**Selection of a crystal from point defects in crystals that contain aluminium by its substitution energy**

A crystal with a substitution energy of 2.106 eV, to within 0.200 eV, is to be found among 13 point defects in crystals that contain aluminium. Each candidate is calculated in turn with PBE+D3(BJ) in VASP 6.6.1. The following table lists the candidates together with their distance to the site's neighbours, taken from earlier calculations.

\begin{tabular}{lrrr}
\hline
candidate & crystal structure & defect & mean distance to neighbours (Å) \\
\hline
Al3AsP2 & P3m1 & Sb-doped, cell of 48 atoms & 2.57 \\
Al8Se7S & P3m1 & As-doped, cell of 64 atoms & 2.40 \\
Al4SeS3 & P3m1 & Cl-doped, cell of 32 atoms & 2.49 \\
AlBPN & P-6m2 & Pb-doped, cell of 36 atoms & 2.07 \\
Al3InO6 & R3 & Sn-doped, cell of 40 atoms & 2.09 \\
Al4Se3S & P3m1 & Pb-doped, +3\% biaxial strain in the (0001) plane, cell of 32 atoms & 2.76 \\
Al3NO3 & R-3m & C-doped, cell of 28 atoms & 1.96 \\
MgAl2SiO6 & P-3m1 & In-doped, cell of 40 atoms & 2.13 \\
Al4TeSeS2 & P3m1 & Ge-doped, cell of 32 atoms & 2.60 \\
GaAlAs2 & P-4m2 & Cd-doped, cell of 32 atoms & 2.59 \\
Al3Tl3TeSe5 & Cm & Ge-doped, cell of 36 atoms & 2.71 \\
Al4Te2SeS & P3m1 & Sn-doped, cell of 32 atoms & 2.69 \\
Al2SeS & P-6m2 & P-doped, cell of 32 atoms & 2.32 \\
\hline
\end{tabular}

The choice was guided by earlier results for point defects in crystals that contain aluminium, in which the substitution energy is mostly lower where the distance to the site's neighbours is larger.

The search begins with Cd-doped GaAlAs2, which gives 1.458 eV.

The last value lies below the target. Moving to a smaller distance to the site's neighbours, Cl-doped Al4SeS3 (2.49 Å) is calculated, and 0.250 eV is obtained.

For Cl-doped Al4SeS3, the value moves away from the target, which shows that the distance to the site's neighbours is not the only factor. The search is continued nonetheless. A crystal with a smaller distance to the site's neighbours is required, as the last value is too low. In-doped MgAl2SiO6, whose distance to the site's neighbours is 2.13 Å, yields 4.554 eV.

The straight line through the two latest results indicates a distance to the site's neighbours of about 2.33 Å. Among those left, P-doped Al2SeS, at 2.32 Å, is nearest. It yields 2.130 eV.

P-doped Al2SeS meets the target with 2.130 eV, after four runs.